# Search of crystals of space group R-3m for a given maximum zone-centre phonon frequency without LO shift

This search looks for a crystal among 11 crystals of space group R-3m whose maximum zone-centre phonon frequency without LO shift comes to 182.74 cm⁻¹, to within 10.00 cm⁻¹. Each is calculated in turn with PBE in GPAW.

For each candidate, volume per atom is already known from earlier calculations:

```
candidate  volume per atom (Å³)
AlCuTe2                    22.7
NaYF4                      14.3
ZnAl                       15.8
KYS2                       26.0
Sb3As                      29.6
BaGeF6                     14.6
CaGa2As2                   23.9
SrMgBr4                    30.8
InCuO2                     14.2
MgZnSe2                    20.1
RbLaS2                     31.1
```

Guide for the selection: in earlier results for crystals of space group R-3m, volumes per atom and maximum zone-centre phonon frequencies without LO shift mostly move in opposite directions. Starting with KYS2, the maximum zone-centre phonon frequency without LO shift comes out as 264.96 cm⁻¹. This is too high, so a crystal with a larger volume per atom comes next: Sb3As, whose volume per atom is 29.6 Å³. It gives 176.20 cm⁻¹. Match found after two runs: this is the crystal that was sought.